Share of In replaced by Al at which GaIn3O6 (R3) attains the wanted band gap

At which share of In replaced by Al does the band gap of GaIn3O6 (R3) come to 1.850 eV, within 0.200 eV? This is answered by PBE calculations carried out in VASP 6.6.1. Only 0, 33.3, 66.7 and 100 % are supported as settings for new runs.

A first run is made at 66.7 %, giving 2.875 eV. Since the result is too high and one run does not show the direction, 0 % is tried next. The result is 1.134 eV. Linear estimation from the last two runs gives about 27 %. The run is made at 33.3 %, the closest available, with the result 1.944 eV. The target of 1.850 eV is thus met within the tolerance, and the search is concluded after three runs.